For ZrCo2Si2 (I4/mmm), the goal is a volume per atom of 13.265 Å³ within 0.030 Å³, and the biaxial strain in the (001) plane that gives it is sought through PBE calculations in VASP 6.6.1. Runs are possible at -2, -1, 0, +1 and +2 % only, so the answer has to be one of these settings.

The first run, at 0 %, gives 13.536 Å³.

So far the result is too high, and because stretching a crystal usually gives it more volume, the search moves to -1 %. There the calculation gives 13.365 Å³.

According to a straight line through the two latest runs, the target should be met near -1.6 %. The nearest setting, -2 %, gives 13.193 Å³.

The search ends without a match. Settings -2 % and -1 % are neighbours and their results bracket 13.265 Å³, yet both fall outside the tolerance. Of the two, -2 % comes closest at 13.193 Å³. Linear interpolation puts the target at about -1.6 %.